At which strain along [110] under uniaxial stress does the mean nearest-neighbour distance of ZrHfN2 (P4/mmm) reach 2.260 Å, within 0.002 Å? Calculations with PBE in GPAW are used to find it. Calculations are limited to -1.5, -1, -0.5 and 0 %.

The search begins at 0 %, which gives 2.282 Å.

Value too high. The correction follows from the fact that stretching a crystal usually moves its atoms apart, so -0.5 % is run next and gives 2.272 Å.

The last two results, joined by a straight line, reach the target at about -1.10 %. At -1 %, the nearest available setting, the result is 2.261 Å.

This is within the tolerance, and the search ends after three runs.